Which of 10 crystals that contain oxygen has a mean nearest-neighbour distance of 1.94 Å, within 0.01 Å? The candidates were calculated one at a time with MS2 in VASP to answer this.

For every candidate, the table below gives the mean atomic mass, which was known beforehand.

| candidate | mean atomic mass (u) |
|---|---|
| BaPbO3 (cubic perovskite) | 78.5 |
| HfGeO4 (Cmmm) | 52.5 |
| SrHf2PbO6 (P4/mmm) | 74.8 |
| Sc2AlGaO6 (R3) | 28.3 |
| KNbO3 (Amm2) | 36.0 |
| Li2TaSbO6 (P4/m) | 41.3 |
| TiGeO3 (P4mm) | 33.7 |
| PbTiO3 (P4mm) | 60.6 |
| Sr2ZrTiO6 (P4/mmm) | 41.0 |
| ZrHfO4 (Cmmm) | 55.6 |

The choice of candidates was guided by a trend seen earlier for crystals that contain oxygen: where the mean atomic mass is higher, the mean nearest-neighbour distance is mostly larger as well. For PbTiO3, the first candidate, the calculated mean nearest-neighbour distance is 2.04 Å. Being too high, the result leads to HfGeO4, a candidate with a lower mean atomic mass of 52.5 u. Its calculation gives 1.94 Å. That matches 1.94 Å within the tolerance, so this crystal is the one being looked for.